At which pressure does the density of NbN (WC type) come to 8.413 g/cm³, within 0.020 g/cm³? We answer this with PET-OMAD-S calculations in UPET. The available settings are limited to 0, 3, 6, 9 and 12 GPa.

Run 1 at 0 GPa gives 8.321 g/cm³.

So far the result is too low, and pressure raises the density. The search therefore moves to 3 GPa, giving 8.405 g/cm³. This is within tolerance of the target, so the search ends.